The question was which of 11 crystals with the zinc-blende structure comes to a density of 6.241 g/cm³, within 0.300 g/cm³. I calculated the density one candidate at a time with PBE in the unnamed code.

The mean atomic mass was known beforehand for all candidates, and I have listed it in the table below.

```
candidate  mean atomic mass (u)
YNb                        90.9
AuAs                      135.9
BC                         11.4
ZrC                        51.6
TiC                        29.9
ReBi                      197.6
HfC                        95.3
CoSn                       88.8
InF                        66.9
HfW                       181.2
GeSe                       75.8
```

In earlier results for crystals with the zinc-blende structure, the ones with a higher mean atomic mass mostly have a higher density too, so I picked candidates with that in mind. For BC, the first one I calculated, the result was 2.789 g/cm³. That is too low, so next I took a crystal with a higher mean atomic mass: GeSe, whose mean atomic mass is 75.8 u. It gave 3.941 g/cm³. Since the result was below the target, I moved to AuAs, with a higher mean atomic mass of 135.9 u, and got 9.064 g/cm³. A linear estimate from the last two results gives a mean atomic mass of roughly 102.8 u, so I took HfC, the nearest of those left at 95.3 u, and got 9.859 g/cm³. The result for HfC moved away from the target, against the rule of thumb, so the mean atomic mass is clearly not all that counts. I carried on with the search from there. To bring the value down, the next candidate needed a lower mean atomic mass, so I took CoSn (88.8 u), which gave 6.279 g/cm³. That makes this crystal the one being looked for, and the search stops here.